## Finding the pressure that gives AlGa2P2N (Imm2) the wanted minimum optical phonon frequency

Question for this entry: at which pressure does the minimum optical phonon frequency of AlGa2P2N (Imm2) come to 62.54 cm⁻¹ (within 1.00 cm⁻¹)? I answer it with PBE runs in VASP 6.6.1. For this, I am restricted to runs at 0, 5, 10 and 20 GPa.

Run 1 at 0 GPa: 90.08 cm⁻¹.

My starting point was already at the end of the range, and the result there was too high. That leaves only one direction to go, so the next run was 10 GPa, which gave 81.98 cm⁻¹.

Still short of the target after a step the right way. I tried 20 GPa, further on: 62.17 cm⁻¹.

Good enough: the result is within tolerance, and I made three runs in total.